The question for TaVSiC (R3m) is at which strain along [0001] under uniaxial stress its uniaxial stress reaches 3.463 GPa, within 0.400 GPa. We are answering it with LDA calculations in VASP. Runs are only possible at -2, -1, +1 and +2 %.

At -1 %, the starting point, the result is -1.628 GPa. So far the result is too low. Since more stretching needs more tensile stress, we moved to +2 % next, and that gave 3.682 GPa. With that inside the tolerance, we can stop. The search used two runs altogether.